Using PET-OMat-S in UPET 0.3.1, the density of Cu2AgSn (F-43m) is calculated at several values of the pressure until it comes to 10.102 g/cm³, within 0.060 g/cm³. Only the following settings can be run: 0, 4, 8 and 16 GPa.

The first run, at 0 GPa, gives 8.968 g/cm³. The value so far is too low. Since pressure raises the density, the next setting should lie on the side that corrects this, so the next run uses 8 GPa. It gives 9.622 g/cm³. A straight line through the last two runs reaches the target at about 13.9 GPa. The nearest available setting is 16 GPa, which gives 10.142 g/cm³. This is within the tolerance, so the search stops here.

All runs from this search are collected below in the order they were carried out.

```
pressure (GPa),density (g/cm³)
0,8.968
8,9.622
16,10.142
```